This part of the report searches 15 crystals of three elements for one with a minimum direct gap of 1.92 eV, within 0.20 eV, and the minimum direct gap of each candidate is calculated in turn with LDA+SOC in GPAW. For the structures, I used geometries that had been relaxed earlier with PBEsol.

Each candidate is listed below together with its mean atomic mass, which was known in advance.

<table>
<tr><th>candidate</th><th>structure</th><th>mean atomic mass (u)</th></tr>
<tr><td>AlInP2</td><td>P-4m2</td><td>50.94</td></tr>
<tr><td>AlGa5As6</td><td>P3m1</td><td>68.76</td></tr>
<tr><td>Al2GaSb3</td><td>P3m1</td><td>81.49</td></tr>
<tr><td>Ga2AsP</td><td>P3m1</td><td>61.34</td></tr>
<tr><td>InAlN2</td><td>P4/mmm</td><td>42.45</td></tr>
<tr><td>LiInO2</td><td>I4_1/amd</td><td>38.44</td></tr>
<tr><td>LiGaTe2</td><td>I-42d</td><td>82.97</td></tr>
<tr><td>Mg3Te2S</td><td>P3m1</td><td>60.03</td></tr>
<tr><td>Cs2TiF6</td><td>P-3m1</td><td>47.52</td></tr>
<tr><td>GaAlP2</td><td>P-4m2</td><td>39.66</td></tr>
<tr><td>ZrTiS4</td><td>I-4</td><td>44.56</td></tr>
<tr><td>AlInAs2</td><td>P-4m2</td><td>72.91</td></tr>
<tr><td>Zn3TeSe2</td><td>I-4m2</td><td>80.28</td></tr>
<tr><td>LiLuF4</td><td>P2/c</td><td>42.98</td></tr>
<tr><td>Mg3TeSe2</td><td>I-4m2</td><td>59.74</td></tr>
</table>

Earlier results for crystals of three elements show that those with a higher mean atomic mass mostly have a smaller minimum direct gap, and this trend was used to guide the choice of candidates.

Starting with InAlN2, the minimum direct gap comes out as 2.37 eV.

Since the result is too high, I chose a crystal with a higher mean atomic mass next, namely ZrTiS4 (44.56 u), and it gives 1.84 eV.

This value is sufficiently close to the target, so this crystal is the one the search was aiming for.